## Search for the biaxial strain in the (001) plane at which MgSiP2 (I-42d) reaches a target minimum direct gap

The minimum direct gap of MgSiP2 (I-42d) is to reach 2.31 eV, within 0.02 eV, by choice of the biaxial strain in the (001) plane. Runs use mBJ in VASP. All calculations used structures relaxed earlier with PBE. The settings open to calculation are -1.5, 0, +1.5 and +3 %, and no others.

At 0 % the result is 2.16 eV.

Too low, with no direction known from one run. A second run at -1.5 % yields 2.31 eV. This meets the target within the tolerance. The search ends after two runs.